Among 12 films with (100) faces, we look for an ionisation energy of 5.575 eV, allowing a tolerance of 0.060 eV. The ionisation energy is computed with PBEsol in GPAW, one candidate at a time. For each candidate, the band gap from earlier calculations is given in the table below.

| candidate | crystal structure | film | band gap (eV) |
|---|---|---|---|
| SrZrO3(100) | Pnma | 5.8 Å | 3.37 |
| Ga2InAs3(100) | Imm2 | 6.1 Å | 0.26 |
| MgHg2Te3(100) | I-4m2 | 6.9 Å | 1.11 |
| ZnCl2(100) | Pna2_1 | 9.6 Å | 3.23 |
| SrHf2PbO6(100) | I-42m | 11.4 Å | 2.93 |
| Al3Cu2AgO6(100) | C2/m | 6.5 Å | 0.26 |
| NbSi2BiO8(100) | I-4m2 | 10.2 Å | 1.74 |
| Zn2HgSe3(100) | Imm2 | 6.1 Å | 1.43 |
| CaTiO3(100) | Pnma | 8.2 Å | 2.31 |
| TiAg4S4(100) | I-42m | 8.8 Å | 0.52 |
| LiGaS2(100) | Pmn2_1 | 13.3 Å | 2.22 |
| BaHfTe3(100) | Pnma | 12.0 Å | 0.58 |

Earlier results for films with (100) faces show that those with a larger band gap mostly have a higher ionisation energy. This tendency guides the choice among the candidates.

1. A first calculation for TiAg4S4(100) yields 5.317 eV.
2. Since the result is too low, the next candidate should have a larger band gap. We choose MgHg2Te3(100), with 1.11 eV, and obtain 5.091 eV.
3. Contrary to the rule of thumb, MgHg2Te3(100) takes the result further from the target. The band gap evidently does not decide alone, and we continue. Since the result is too low, the next candidate should have a larger band gap. We choose NbSi2BiO8(100), with 1.74 eV, and obtain 6.482 eV.
4. The last two results define a straight line that reaches the target at a band gap of about 1.33 eV. The nearest candidate still available is Zn2HgSe3(100), with 1.43 eV, and its result is 5.565 eV.

This value agrees with the target of 5.575 eV within the tolerance, so this crystal is the one looked for.